So here's the problem: of 12 sheets that contain iodine, which one has an electron affinity of 3.6 eV, to within 0.1 eV? We'll compute the electron affinity one candidate at a time, with r2SCAN in VASP. The structures weren't relaxed again. They had been relaxed with PBEsol before.

Each candidate's band gap is already known from earlier calculations, and the table shows them.

<table>
<tr><th>candidate</th><th>band gap (eV)</th></tr>
<tr><td>Na2ReIBr5</td><td>1.819</td></tr>
<tr><td>Ge2IBr3</td><td>2.393</td></tr>
<tr><td>TlI</td><td>3.025</td></tr>
<tr><td>Na2ReI6</td><td>1.640</td></tr>
<tr><td>RbI</td><td>4.734</td></tr>
<tr><td>InI</td><td>2.317</td></tr>
<tr><td>Na2ReI4Br2</td><td>1.642</td></tr>
<tr><td>NbI2O</td><td>1.227</td></tr>
<tr><td>NbSI2</td><td>0.736</td></tr>
<tr><td>TaSeSI2</td><td>1.583</td></tr>
<tr><td>GeI2</td><td>2.408</td></tr>
<tr><td>NbSeSI2</td><td>1.608</td></tr>
</table>

So for sheets that contain iodine, the earlier results suggest a rule: when the band gap is larger, the electron affinity is mostly smaller. We use that to pick candidates.

For the first run we take NbI2O and get 4.3 eV.

Since that's too high, we look for a larger band gap. For Na2ReIBr5 the band gap is 1.819 eV, and the result is 4.9 eV.

The rule of thumb doesn't hold for Na2ReIBr5: the result got further from the target, so other things matter besides the band gap. Since that's too high, we look for a larger band gap. For TlI the band gap is 3.025 eV, and the result is 2.3 eV.

Using a straight line through the two latest results, we'd want a band gap of about 2.422 eV. Among those left, GeI2 is nearest at 2.408 eV, and its result is 3.5 eV.

This is close enough to the target of 3.6 eV, so the search can stop with this crystal.